Calculations with GFN1-xTB in tblite are made for one candidate after another, to find which of 14 crystals of space group Imm2 has a minimum optical phonon frequency of 42.37 cm⁻¹ within 5.00 cm⁻¹.

Values of bulk modulus from prior calculations are available for all candidates:

| candidate | bulk modulus (GPa) |
|---|---|
| In5As2P3 | 61.3 |
| Ga3In2AsP4 | 70.1 |
| Si2Ge3Sn | 74.8 |
| Ge9Sn | 69.2 |
| Si7GeSn2 | 77.8 |
| W3MoSe2S6 | 58.5 |
| In7As2P5 | 63.0 |
| Al3In2P5 | 69.5 |
| B3P2N | 207.9 |
| Si4Ge5Sn | 74.9 |
| B5SbAs2P2 | 151.6 |
| B5As3N2 | 206.5 |
| Si5Sn | 84.3 |
| Ga4InAs5 | 59.1 |

The choice is guided by earlier results for crystals of space group Imm2: in these, a higher bulk modulus mostly accompanies a higher minimum optical phonon frequency. Starting with Si2Ge3Sn, the result is 51.68 cm⁻¹. Since the result is too high, Ge9Sn is chosen next for its lower bulk modulus of 69.2 GPa. The result is 43.94 cm⁻¹. With the target at 42.37 cm⁻¹, this result is close enough, and the search concludes with this crystal.